Adjusting pressure to bring Zn5CdS6 (P3m1) to a target volume per atom

For Zn5CdS6 (P3m1) I look for the pressure that brings the volume per atom to 20.08 Å³, give or take 0.02 Å³, using r2SCAN in VASP. The settings available to me are 0, 0.5, 1 and 1.5 GPa, and no others.

The first setting I try is 0 GPa. Result: 20.46 Å³.

The value so far is too high. Since pressure lowers the volume per atom, I moved to 1 GPa, which gives 20.20 Å³.

The linear estimate from the last two runs is about 1.46 GPa. Nearest setting available: 1.5 GPa. Result: 20.07 Å³.

The result matches the target of 20.08 Å³ closely enough, so I end the search.

Table of all runs so far, in the order made:

| pressure (GPa) | volume per atom (Å³) |
|---|---|
| 0 | 20.46 |
| 1 | 20.20 |
| 1.5 | 20.07 |